The task in this entry is to find the pressure at which the elastic constant C11 of ZnS (wurtzite) comes to 144 GPa, with a tolerance of 2 GPa. I use PET-OMAD-S in UPET 0.3.1. I can only run calculations at the following settings: 0, 2.5, 5 and 10 GPa.

Beginning with 2.5 GPa, I get 138 GPa.

Too low. To find the direction I need a second point, and at 10 GPa I obtain 166 GPa.

A straight line through the last two runs reaches the target at about 4.1 GPa. The nearest setting available is 5 GPa, which gives 144 GPa.

With this value inside the tolerance, the search is complete after three runs.